## A crystal with a chosen formation energy among crystals of space group I422 that contain tellurium

Here is how I searched the 10 crystals of space group I422 that contain tellurium for one with a formation energy of -0.124 eV/atom, to within 0.030 eV/atom. Each formation energy was calculated separately with PBEsol in GPAW.

The table below lists the mean atomic mass of each candidate, which was already known.

```
candidate   mean atomic mass (u)
Al3GaTe4                    82.6
AlGaIn2Te4                 104.6
Zr2WMoTe16                 125.2
NaAgB2Te4                   82.9
NaLiIn2Te4                  96.2
NaAuB2Te4                   94.0
BaAl2Te4                   100.2
NaGa2TlTe4                 109.7
NaCuB2Te4                   77.3
GaIn3Te4                   115.6
```

In earlier results for crystals of space group I422 that contain tellurium, the ones with a higher mean atomic mass mostly have a lower formation energy, so I picked candidates with that in mind.

The first candidate was NaCuB2Te4, with a formation energy of 0.197 eV/atom. That is too high, so next I took a crystal with a higher mean atomic mass: NaAuB2Te4, whose mean atomic mass is 94.0 u. It gave 0.156 eV/atom. Since the result was above the target, I moved to AlGaIn2Te4, with a higher mean atomic mass of 104.6 u, and got -0.116 eV/atom. That makes this crystal the one being looked for, and the search stops here.